Among 13 point defects in crystals that contain selenium, we search for a defect formation energy of 2.04 eV, with a tolerance of 0.08 eV. The defect formation energy is calculated for one candidate after another, with PBE in GPAW. Below is the maximum shift of a host atom of each candidate. These numbers are from earlier calculations.

```
candidate   crystal structure                                                              defect  max. shift of a host atom (Å)
Al2SeS                 Pmn2_1                                  Se-on-S antisite, cell of 32 atoms                           0.11
Cd3SeS2                  P3m1                           S vacancy (site 4 of 4), cell of 35 atoms                           0.77
Sn2Pb3SeS4                 Cm                          Pb vacancy (site 3 of 3), cell of 29 atoms                           0.26
Cd8Te6SeS                Pmm2                Cd vacancy (next to 1 Se and 3 Te), cell of 31 atoms                           0.28
GeSb2Te3Se                  –  Ge-on-Te antisite (next to 3 Ge and 3 Sb), sheet, cell of 28 atoms                           0.25
AlGeAsSe               P4/mmm                                 As-on-Se antisite, cell of 32 atoms                           0.07
Cd2HgSeS2                P3m1          Hg-on-Cd antisite (next to 1 S and 3 Se), cell of 24 atoms                           0.03
BaPbSeS                   R3m                                   Pb interstitial, cell of 29 atoms                           1.52
As4Se3S3                    –                    S vacancy (site 2 of 3), sheet, cell of 29 atoms                           0.44
CsAuSe                   Cmcm                                   Cu interstitial, cell of 25 atoms                           0.67
Zn2SeS                   P3m1                           S vacancy (site 3 of 3), cell of 35 atoms                           0.78
BaAg2Se2               I4/mmm                                   Ag interstitial, cell of 26 atoms                           2.28
PtTeSe                      –                   Te vacancy (site 1 of 3), sheet, cell of 35 atoms                           0.19
```

I used a trend from earlier results for point defects in crystals that contain selenium. In these, a larger maximum shift of a host atom mostly comes with a higher defect formation energy.

First we calculate the Se-on-S antisite in Al2SeS. It gives 0.42 eV. The value is too low, so the next crystal needs a larger maximum shift of a host atom. We try the S vacancy in Zn2SeS (0.78 Å) and get 3.56 eV. A straight line through the last two results puts the target at a maximum shift of a host atom of about 0.46 Å. Of the crystals left, the S vacancy in As4Se3S3 comes closest, at 0.44 Å. It gives 1.02 eV. The last two results give a linear estimate of about 0.58 Å for the maximum shift of a host atom. Among those left, the Cu interstitial in CsAuSe is nearest, at 0.67 Å. It gives 2.02 eV. That matches the target of 2.04 eV within the tolerance. The search ends with this crystal.